### Searching crystals of three elements for a target effective electron mass

In this example we had 11 crystals of three elements and wanted to find one with an effective electron mass of 0.195 mₑ, within 0.020 mₑ. We calculated the effective electron mass with PBE in Quantum ESPRESSO, one candidate at a time. Before starting, we collected the minimum direct gap of every candidate from earlier calculations, as shown in the following table.

\begin{tabular}{lr}
\hline
candidate & minimum direct gap (eV) \\
\hline
NaYF4 (R-3m) & 6.75 \\
Cs2PtBr6 (Fm-3m) & 1.42 \\
InHO2 (Pmn2\_1) & 1.77 \\
MgSiAs2 (Pna2\_1) & 1.49 \\
Zn5CdO6 (Cm) & 0.45 \\
Ga5As4P (R3m) & 0.36 \\
CdSnS3 (R-3) & 0.49 \\
Ge3Sn3N8 (R3) & 0.50 \\
InP3O9 (Cc) & 4.40 \\
Cd5Te2S3 (I-4m2) & 0.41 \\
CuScO2 (R-3m) & 2.22 \\
\hline
\end{tabular}

Our choice was guided by earlier results for crystals of three elements. In those, a larger minimum direct gap had mostly come with a larger effective electron mass.

The first candidate was CuScO2, and its effective electron mass came out as 0.717 mₑ.

This was too high, so next we chose a crystal with a smaller minimum direct gap: Ga5As4P, whose minimum direct gap is 0.36 eV. It gave 0.026 mₑ.

The last two results defined a straight line, which met the target at a minimum direct gap of about 0.81 eV. We chose Ge3Sn3N8 (0.50 eV) as the closest match and obtained 0.118 mₑ.

Too low. We moved to a crystal with a larger minimum direct gap and chose Cs2PtBr6, at 1.42 eV. Its result was 0.684 mₑ.

After four runs, the search ended without finding the crystal. The results, together with the rule we followed, put its minimum direct gap between 0.50 eV and 1.42 eV. None of the remaining candidates lay in that window. The nearest value we obtained was 0.118 mₑ, for Ge3Sn3N8.